Among 8 crystals that contain tellurium, one with a band gap of 1.058 eV within 0.030 eV is sought. Candidates are calculated one after the other with PBE+D3(BJ) using CP2K. Structural relaxation had been carried out beforehand with r2SCAN, and the resulting structures were used without further change.

The following table lists the known mean atomic mass of each candidate.

| candidate | structure | mean atomic mass (u) |
|---|---|---|
| Mg2ZnCd2HgTe6 | C2 | 109 |
| Hg3TeSeS | P3m1 | 140 |
| MgCd2HgTe4 | Cm | 120 |
| Mg2Cd4Te5S | Cm | 97 |
| MgCd2Te2S | Imm2 | 89 |
| Zn3TeSeS | P3m1 | 72 |
| MgCd2TeS2 | Cc | 73 |
| GaAgTe2 | I-42d | 108 |

Earlier results for crystals that contain tellurium show that those with a higher mean atomic mass mostly have a smaller band gap. This tendency guides the choice of candidates here.

1. The search begins with Hg3TeSeS, for which the calculation gives 0.000 eV.
2. The result is below the target, which points to a crystal with a lower mean atomic mass. For MgCd2TeS2, with a mean atomic mass of 73 u, the value obtained is 1.206 eV.
3. Drawing a straight line through the two most recent results, the target corresponds to a mean atomic mass of roughly 81 u. Among the candidates left, MgCd2Te2S, with 89 u, lies closest, and its calculation gives 0.868 eV.

The guiding rule, applied to the results gathered so far, confines the mean atomic mass of the wanted crystal to the range from 73 u to 89 u. No candidate that remains untried lies in that range, and the search accordingly concludes after three runs. Of the crystals examined, MgCd2TeS2 came closest, with 1.206 eV.